# Crystals that contain gallium screened for a given volume per atom

Among 12 crystals that contain gallium, we looked for a crystal with a volume per atom of 9.355 Å³, within 0.600 Å³. Each candidate was calculated separately with SevenNet-l3i5+D3(BJ) in SevenNet 0.13.0.

For all candidates, the mean atomic mass was available in advance, as listed in the following table.

| candidate | structure | mean atomic mass (u) |
|---|---|---|
| Ga6SeS5 | Cm | 54.80 |
| AlGaO3 | R32 | 28.94 |
| Al5Ga3Sb4As4 | Cm | 70.68 |
| Sc2AlGaSe6 | Cm | 66.04 |
| GaSbTeSe2 | R3m | 95.41 |
| ScAl2GaN4 | P-42m | 28.08 |
| GaIn2N3 | Imm2 | 56.90 |
| GaInS2 | P6_3mc | 62.17 |
| AlGa2N3 | Immm | 34.74 |
| Y3AlGa3InN8 | C222 | 45.61 |
| GaInO3 | R3 | 46.51 |
| GaInCu2O4 | P-3m1 | 46.95 |

Among crystals that contain gallium, earlier results indicated that the volume per atom was mostly larger where the mean atomic mass was higher. The search was guided by this.

The search began with GaInCu2O4. Its volume per atom was calculated as 12.447 Å³. Because the last result was too high, AlGa2N3, with a lower mean atomic mass of 34.74 u, was calculated next and gave 9.096 Å³. That result matched 9.355 Å³ within the tolerance, so the search stopped after two runs.